**Steering the mean nearest-neighbour distance of LaCdCuAu (F-43m) with the pressure**

The mean nearest-neighbour distance of LaCdCuAu (F-43m) should come to 2.947 Å, within 0.004 Å. The question is which pressure achieves this, and PBEsol calculations in VASP 6.6.1 settle it. Runs were possible at a fixed set of values, namely 0, 2, 4, 6 and 8 GPa.

The first run, at 0 GPa, gives 3.011 Å. So far the value is too high. Physics tells us that pressure usually brings the atoms closer together. That points the search toward 2 GPa. The run there gives 2.988 Å. Drawing a straight line through the last two results points to about 5.6 GPa. The closest setting we can use is 6 GPa. It gives 2.949 Å. That is within the tolerance, so the search ends here.

The table that follows sums up the runs, from first to last.

```
pressure (GPa)  mean nearest-neighbour distance (Å)
0                                             3.011
2                                             2.988
6                                             2.949
```